**Searching among crystals that contain magnesium for a given effective hole mass**

Using LDA in GPAW, we calculate the effective hole mass of one candidate after another from 13 crystals that contain magnesium until one comes within 0.04 mₑ of 0.54 mₑ. The crystal structures had been relaxed beforehand with another method, r2SCAN. Each candidate's band gap, known from earlier work of this kind, is given in the table that follows.

<table>
<tr><th>candidate</th><th>band gap (eV)</th></tr>
<tr><td>MgSiAs2 (I-42d)</td><td>1.19</td></tr>
<tr><td>MgCd2SeS2 (Imm2)</td><td>1.29</td></tr>
<tr><td>MgPbTeSe (R3m)</td><td>0.42</td></tr>
<tr><td>MgCdB4H16 (Cmm2)</td><td>4.18</td></tr>
<tr><td>Mg3Zn2CdTe6 (Cm)</td><td>1.35</td></tr>
<tr><td>MgZn3O4 (Cm)</td><td>1.28</td></tr>
<tr><td>Mg3ZnCd4O8 (P1)</td><td>0.71</td></tr>
<tr><td>LiMg4B3N6 (Im-3m)</td><td>1.29</td></tr>
<tr><td>MgZnSeS (P3m1)</td><td>1.60</td></tr>
<tr><td>MgSn2TeO6 (Fm-3m)</td><td>2.06</td></tr>
<tr><td>Mg2Cd4Se3S3 (P3m1)</td><td>0.80</td></tr>
<tr><td>MgZn2Hg2S5 (Imm2)</td><td>0.87</td></tr>
<tr><td>MgCd4S5 (I-4)</td><td>1.25</td></tr>
</table>

Earlier results for crystals that contain magnesium show that those with a larger band gap mostly have a larger effective hole mass. This guides the choice of the next candidate.

First, MgZnSeS is calculated, giving 0.38 mₑ. Since the value falls short of the target, the next candidate should have a larger band gap. This is MgSn2TeO6, at 2.06 eV, which yields 0.55 mₑ. This crystal is therefore the one we were looking for, and no further candidates need checking.